# Which strain along [11-20] under uniaxial stress gives TiN (P6_3/mmc) the desired transverse strain

The goal is a transverse strain of 0.149 % for TiN (P6_3/mmc), within 0.030 %. We vary the strain along [11-20] under uniaxial stress and calculate with MEAM in LAMMPS. Calculations are available only at -2, -1, +1 and +2 %.

A first run at +1 % yields -0.130 %.

So far the value is too low. The next setting is -1 %, chosen because a crystal that is stretched in one direction usually shrinks across it. It gives 0.130 %.

The target is reached within the tolerance. In total, two runs were made.